## Finding a crystal with the required band gap among crystals of space group R3c that contain oxygen

The band gap is to be 4.602 eV, within 0.100 eV, for one of 13 crystals of space group R3c that contain oxygen. Candidates are calculated singly with HSE06@PBE, using GPAW 26.7.0. Before these calculations, the structures were relaxed with PBEsol. Each candidate's mean atomic mass is already available and is listed here.

| candidate | mean atomic mass (u) |
|---|---|
| Ag3PO3 | 58 |
| ZnGeO3 | 37 |
| Ag3BiO3 | 83 |
| MgSiO3 | 20 |
| ZnSnO3 | 46 |
| GaInO3 | 47 |
| NaTaO3 | 50 |
| Ag3AsO3 | 64 |
| ZnSiO3 | 28 |
| LuGaO3 | 59 |
| Ag3SbO3 | 70 |
| LuYO3 | 62 |
| SnPbO3 | 75 |

Earlier results suggest that, for crystals of space group R3c that contain oxygen, a higher mean atomic mass usually comes with a smaller band gap, so we choose accordingly.

1. First, MgSiO3: 7.448 eV.
2. The result is too high, so a crystal with a higher mean atomic mass comes next: NaTaO3, with a mean atomic mass of 50 u. It gives 4.586 eV.

That matches the target within the tolerance, and the search is complete after two runs.